The question is at which biaxial strain in the (11-20) plane the volume per atom of HfMoN2 (P-6m2) reaches 11.23 Å³, within 0.01 Å³. We answer it with RPBE calculations in VASP. The settings we can actually compute are 0, +0.5, +1 and +1.5 %, and no others.

At +0.5 % the result is 11.10 Å³. The current value is too low, and stretching a crystal usually gives it more volume. So the next run uses +1 %. The result is 11.16 Å³. A straight line through the last two runs reaches the target at about +1.58 %. The nearest available setting is +1.5 %, and it gives 11.23 Å³. The result matches 11.23 Å³ within the tolerance, which ends the search after three runs.